Which of 11 crystals of space group P1 has a minimum direct gap of 4.4 eV, within 0.1 eV? Candidates are calculated one by one, using mBJ in VASP 6.6.1. Structural relaxation was carried out separately, with r2SCAN, prior to these calculations. For guidance, the mean atomic mass of each candidate, already known, is tabulated below.

| candidate | mean atomic mass (u) |
|---|---|
| MgAg2HgAs2S6 | 65.2 |
| CdSiGeSnO7 | 40.3 |
| Ge3Se4O2 | 62.9 |
| Mg3ZnSi2Ge2N8 | 28.2 |
| Re2MoSe4 | 112.0 |
| ZnAg2GeTe2Se2 | 95.9 |
| Li2ZnGeTe2Se2 | 70.6 |
| Al3In5N8 | 47.9 |
| ZnCu2GeTe2Se2 | 84.8 |
| ZnAu2GeTe2Se2 | 118.1 |
| ZrHf3O8 | 62.9 |

In crystals of space group P1, earlier calculations show the minimum direct gap tending to be smaller when the mean atomic mass is higher. Candidates are chosen with this in mind.

The first candidate is MgAg2HgAs2S6, with a minimum direct gap of 2.2 eV. This is below the target, so a crystal with a lower mean atomic mass was chosen next: Mg3ZnSi2Ge2N8, whose mean atomic mass is 28.2 u. It gives 4.5 eV. That matches the target of 4.4 eV, so this is the crystal being looked for.